Picking one of the crystals that contain tantalum by its band gap

The question was which of 8 crystals that contain tantalum had a band gap of 3.9 eV, within 0.2 eV. We calculated the band gap one candidate at a time, with mBJ in VASP. We did not relax the structures here. That had been done earlier with PBE.

The mean atomic mass did not need calculating. It was known for all candidates, as follows.

```
candidate         mean atomic mass (u)
TaNb3P4 (Cm)                      72.9
Sc2TaNbO8 (P2)                    41.0
TaSn2BiO6 (Pmm2)                  72.3
TaNbH2O6 (R-3)                    37.2
TaNb3As2P2 (Cm)                   83.9
Y3TaO7 (Cmmm)                     50.9
RbLiTa2O6 (R3m)                   55.0
LaLuTa2O8 (P2)                    67.0
```

Earlier results for crystals that contain tantalum showed a pattern. Those with a higher mean atomic mass mostly had a smaller band gap. This guided the choice.

Sc2TaNbO8 was calculated first. The band gap was 4.4 eV. Above the target. A crystal with a higher mean atomic mass was needed. We took Y3TaO7 (50.9 u), which gave 4.5 eV. Against the rule of thumb, Y3TaO7 took us further from the target. Clearly mean atomic mass was not the only factor. The search continued. Since the result is above the target, I moved to a higher mean atomic mass and took RbLiTa2O6 (55.0 u), which gave 3.9 eV. This was the crystal we were looking for. The search stopped.